## Determination of the share of Si replaced by Ge at which Si (diamond) attains a given shear modulus

The question to be answered is at which share of Si replaced by Ge the shear modulus of Si (diamond) reaches 42 GPa, within 1 GPa. It is answered by calculations with PET-MAD-S 1.6 in UPET. Calculations can be carried out at the following settings only: 0, 25, 50, 75 and 100 %.

A starting value of 36 GPa is obtained at 100 %.
The first run is made at an extreme setting and yields a value that is too low. The remaining settings all lie on one side of it, so 75 % is chosen next. The result is 42 GPa.
Since this lies within the tolerance, no further run is needed.